### Searching among crystals of space group Cmc2_1 for a target band gap

We have 14 crystals of space group Cmc2_1 and want one with a band gap of 0.800 eV, give or take 0.200 eV. The band gap is calculated with HSE06, using the unnamed code, for one crystal at a time. Keep in mind that the structures were not relaxed with the same method: the relaxation was done with r2SCAN. Here are the candidates together with their known mean atomic mass.

\begin{tabular}{lr}
\hline
candidate & mean atomic mass (u) \\
\hline
Ag2SnTe3 & 120 \\
B3Sb2P & 51 \\
LaTaSe4 & 106 \\
Si2N2O & 20 \\
Ga2BP3 & 41 \\
LaTaTe4 & 138 \\
Ge2N2O & 38 \\
Sc2GaN3 & 34 \\
La2Ti2O7 & 44 \\
MoP2 & 53 \\
LaTaO4 & 64 \\
ZnCd2Te3 & 112 \\
Ag2GeTe3 & 112 \\
Ag2SiTe3 & 104 \\
\hline
\end{tabular}

Earlier results for crystals of space group Cmc2_1 suggest a trend: a higher mean atomic mass usually comes with a smaller band gap. The choice of candidates follows this trend.

We begin with LaTaO4, which gives 4.943 eV.

Too high. We therefore choose LaTaTe4, with a higher mean atomic mass of 138 u, and obtain 0.000 eV.

A linear estimate from the last two results points to a mean atomic mass near 126 u. The closest remaining candidate is Ag2SnTe3 (120 u), which gives 0.622 eV.

This crystal is the one we were looking for, since its result lies within the tolerance of the target.